The aim was to find which of 12 point defects in crystals that contain niobium has a change in volume per atom of 1.3 % to within 0.2 %. Candidates were calculated one after another with VASP 6.6.1 at the PBE+D3(BJ) level. Below, the distance to the site's neighbours known from earlier calculations is tabulated for each of the candidates.

| candidate | crystal structure | defect | mean distance to neighbours (Å) |
|---|---|---|---|
| NbSnS4 | P-3m1 | Ga-doped, cell of 24 atoms | 2.449 |
| KNbCl6 | P2_1 | Zr-doped, cell of 32 atoms | 2.467 |
| NbSe2 | P-6m2 | I-doped, cell of 36 atoms | 2.806 |
| TaNbS4 | P-6m2 | P-doped, cell of 24 atoms | 2.478 |
| NbW3S8 | Pmm2 | Br-doped, cell of 24 atoms | 2.603 |
| NbTeSe | P-6m2 | As-doped, cell of 36 atoms | 2.563 |
| NbSnSeS3 | P3m1 | Ta-doped, cell of 24 atoms | 2.498 |
| NbMo3S8 | Pmm2 | Bi-doped, cell of 24 atoms | 2.638 |
| ZrNbMo2S8 | P3m1 | In-doped, cell of 36 atoms | 2.652 |
| HfNbS4 | P-3m1 | Ta-doped, cell of 24 atoms | 2.482 |
| NbW3Te4Se2S2 | Pm | 12.5% I | 2.745 |
| NbWMo2Se8 | P3m1 | 25% Al | 2.507 |

Candidates were selected with the help of earlier results for point defects in crystals that contain niobium, which show that a larger distance to the site's neighbours mostly coincides with a larger change in volume per atom.

The first candidate was Ga-doped NbSnS4, for which a change in volume per atom of -3.2 % was obtained. This result is too low, so a crystal with a larger distance to the site's neighbours was chosen next: In-doped ZrNbMo2S8, whose distance to the site's neighbours is 2.652 Å. It gave 2.3 %. According to a linear estimate, the target corresponded to a distance to the site's neighbours of about 2.615 Å. The next candidate was Br-doped NbW3S8 (2.603 Å), which gave 1.3 %. Agreement within the tolerance was thereby obtained, and the search among the crystals was ended after three runs.